Search for the pressure that brings the bulk modulus of Al (fcc) to 123 GPa, within 5 GPa, using PBEsol calculations in Quantum ESPRESSO. Only 0, 3, 6 and 12 GPa can be run, and nothing else is available.

First run at 6 GPa: 109 GPa. Since the value is too low and one run cannot show the trend, a run at 0 GPa follows. It gives 83 GPa. A straight line through the last two runs reaches the target at about 9.2 GPa. Nearest available setting is 12 GPa, which gives 133 GPa. No setting meets the tolerance. 6 GPa and 12 GPa are neighbours and the target of 123 GPa lies between their results, but neither is close enough. Closest is 12 GPa, at 133 GPa. A straight line between the two reaches the target at about 9.5 GPa.